Among 15 crystals that contain titanium, we want one whose band gap is 4.18 eV, within 0.20 eV. The band gap is calculated for each candidate in turn, with HSE06 in VASP. We did not relax the structures in this step. That had already been done with PBEsol.

We already have the mean atomic mass for all candidates, as shown in the table.

| candidate | mean atomic mass (u) |
|---|---|
| Ti3Ga (P6_3/mmc) | 53.33 |
| BaTiO3 (P4mm) | 46.64 |
| ZrHfTi2Se8 (P422) | 83.10 |
| Ba2TiRuO6 (Pmm2) | 51.96 |
| CaTiO3 (Pnma) | 27.19 |
| TiPtSi (Pnma) | 90.34 |
| HfTi2SiO8 (C222) | 35.86 |
| ZrHfTi2O8 (Cm) | 41.12 |
| Hf2TiSiO8 (Cmm2) | 46.74 |
| Sr2ZrTiO6 (P4/m) | 41.03 |
| Ti2SnO6 (C222) | 34.49 |
| Sr2HfTiO6 (I4/m) | 49.76 |
| Li2TiGeO5 (P4/nmm) | 23.82 |
| Mg2ZrTiO6 (P4/mmm) | 28.37 |
| TiSiO4 (C2) | 23.32 |

Within crystals that contain titanium, the band gap is mostly smaller when the mean atomic mass is higher, based on earlier results. We lean on that here. We start with Hf2TiSiO8. Its band gap is 3.74 eV. Since the value is too low, we try ZrHfTi2O8, which has a lower mean atomic mass of 41.12 u. Result: 4.26 eV. This is the crystal we were looking for, so the search stops after two runs.